For CuRhO2 (R-3m), the biaxial strain in the (0001) plane that gives a density of 6.63 g/cm³, within 0.02 g/cm³, is sought with SevenNet-0 calculations in SevenNet. Available settings for runs: -1.5, 0, +1.5 and +3 %, and none in between.

A first calculation at 0 % yields 6.75 g/cm³.
So far the result is too high, and stretching a crystal usually lowers its density. The search therefore moves to +1.5 %: 6.64 g/cm³.
This is within tolerance of the target, 6.63 g/cm³, and the search ends after two runs.